Among 10 crystals of space group Cm, one is sought whose bulk modulus equals 48 GPa within 2 GPa. The candidates are calculated one after the other with CHGNet 0.3.0 in the chgnet package. Earlier calculations give the following values of mean nearest-neighbour distance for the candidates.

\begin{tabular}{lr}
\hline
candidate & mean nearest-neighbour distance (Å) \\
\hline
CdCo2O3 & 2.02 \\
MgMnSO & 2.27 \\
Ca2Fe2BrClO4 & 2.22 \\
MgCdCo4O6 & 2.01 \\
W3MoO12 & 1.84 \\
ZnCdO2 & 2.07 \\
Ta3SbN4O4 & 1.95 \\
MgCdCu4O6 & 1.98 \\
ZnCoO2 & 2.00 \\
Hf2TiNbO8 & 1.96 \\
\hline
\end{tabular}

The choice is guided by earlier results for crystals of space group Cm: where the mean nearest-neighbour distance is larger, the bulk modulus mostly takes a smaller value.

1. Starting with MgCdCu4O6, the calculated bulk modulus is 115 GPa.
2. As the value exceeds the target, the next candidate should have a larger mean nearest-neighbour distance. This is Ca2Fe2BrClO4, at 2.22 Å, which gives 49 GPa.

As this agrees with the target value of 48 GPa within the tolerance, this crystal is the one sought.